Which of the crystals of space group Fd-3m comes closest to the wanted density

The question here is which of 15 crystals of space group Fd-3m has a density of 10.85 g/cm³, within 0.50 g/cm³, where the density is calculated with PBE in VASP one candidate at a time. We already have the mean atomic mass for all candidates, and it is listed here.

```
candidate  mean atomic mass (u)
GeN                       43.32
LiTi                      27.40
AlN                       20.49
TiS2                      37.33
MnN                       34.47
MoBr                      87.93
Tl                       204.38
MoGe                      84.29
Zn4O                      55.50
TaBe                      94.98
Si2Ge3                    54.81
CuOs                     126.89
Be                         9.01
BaY                      113.12
Ta                       180.95
```

The choice is guided by a pattern seen in earlier results for crystals of space group Fd-3m: a higher mean atomic mass mostly comes with a higher density. A first calculation for TiS2 gives a density of 3.13 g/cm³. Below target. A candidate with a higher mean atomic mass is taken: CuOs, mean atomic mass = 126.89 u, giving 15.70 g/cm³. Fitting a straight line through the two most recent results gives a mean atomic mass of about 92.33 u, and the nearest remaining candidate, TaBe at 94.98 u, yields 10.92 g/cm³. This crystal therefore fulfils the search, which ends after three runs.